### Biaxial strain in the (0001) plane required for a given mean nearest-neighbour distance in Li4NCl (R-3m)

The biaxial strain in the (0001) plane at which Li4NCl (R-3m) attains a mean nearest-neighbour distance of 2.061 Å, within 0.001 Å, is sought through calculations with PET-OMAD-S in UPET 0.3.1. The runs are restricted to -3, -2, -1 and 0 %.

At 0 % the result is 2.068 Å. With the current value too high, the search moves to −1 %, because stretching a crystal usually moves its atoms apart. This setting gives 2.061 Å. The target of 2.061 Å is thus met within the tolerance.